A crystal with a refractive index of 1.505, within a tolerance of 0.030, is sought among 13 crystals that contain rubidium. Calculations are performed one crystal at a time, with PBEsol in VASP 6.6.1.

Earlier calculations provide the minimum direct gap for every candidate, as shown below.

```
candidate        structure  minimum direct gap (eV)
RbYS2                 R-3m                     2.83
RbBr              P6_3/mmc                     4.11
Rb2NaTi2AgO6            C2                     2.35
Rb2SnBr4Cl2         I4/mmm                     1.34
Rb2Te         antifluorite                     2.14
RbAu3Se2             P-3m1                     1.56
Rb2AgI3              P-3m1                     2.35
RbKAl2F8              Cmmm                     7.13
RbZnBr3           P6_3/mmc                     3.10
CsRbSnCl6            F-43m                     2.53
RbInBr4             P2_1/c                     1.96
RbCdBr3             P6_3mc                     2.68
RbAsF6                 R-3                     5.21
```

For crystals that contain rubidium, earlier results indicate that the refractive index is mostly lower where the minimum direct gap is larger. The candidates are chosen on this basis. RbZnBr3 was calculated first and yielded 1.888. As the last result is too high, RbAsF6, with a larger minimum direct gap (5.21 eV), was calculated next and gave 1.425. As the last result is too low, RbBr, with a smaller minimum direct gap (4.11 eV), was calculated next and gave 1.484. This crystal reproduces 1.505 within the tolerance and is therefore the one that was looked for.